Tuning the density of SnSiO4 (Cmmm) by biaxial strain in the (010) plane

This section asks which biaxial strain in the (010) plane gives SnSiO4 (Cmmm) a density of 5.853 g/cm³, within 0.020 g/cm³, and answers it with PBEsol calculations in VASP 6.6.1. Calculations can be done at -1.2, 0, +1.2 and +2.4 % and at no other setting.

At +1.2 %, the first run gives 5.739 g/cm³. It is known that stretching a crystal usually lowers its density. With the current value too low, the search continues at −1.2 %, which yields 5.988 g/cm³.

A straight line through the last two runs reaches the target at about +0.1 %. The nearest setting available is 0 %, which gives 5.862 g/cm³. The result lies close enough to 5.853 g/cm³, so the search stops after three runs.